### The minimum direct gap of crystals that contain potassium: a search for a wanted value

Using GPAW 26.7.0 with TASK, we calculate the minimum direct gap of 12 crystals that contain potassium one at a time, until one reaches 5.44 eV within 0.20 eV. We take the crystal structures as relaxed earlier with PBEsol.

The following table shows the mean atomic mass for all candidates, taken as known.

| candidate | mean atomic mass (u) |
|---|---|
| KF (rock salt) | 29 |
| KLaTiO4 (P4/nmm) | 41 |
| KTaO3 (cubic perovskite) | 54 |
| KZnSb (P-6m2) | 75 |
| KZnP (P6_3/mmc) | 45 |
| K2LaCuCl6 (Fm-3m) | 49 |
| KLiZnTe2 (I-4m2) | 73 |
| K2S (antifluorite) | 37 |
| KZnAs (P6_3/mmc) | 60 |
| KLiCdTe2 (I-4m2) | 83 |
| KLiHgTe2 (I-4m2) | 100 |
| KZnSb (P6_3/mmc) | 75 |

Earlier results for crystals that contain potassium show that those with a higher mean atomic mass mostly have a smaller minimum direct gap. We use this to guide the choice of candidates. We start the search with KLiCdTe2 and obtain 2.81 eV. We are below the target, and a crystal with a lower mean atomic mass comes next: KTaO3, at 54 u. Its result is 3.81 eV. Since the value is too low, the next candidate should have a lower mean atomic mass. We take K2S, with 37 u, which gives 5.37 eV. This crystal is the one we were looking for, so the search ends here.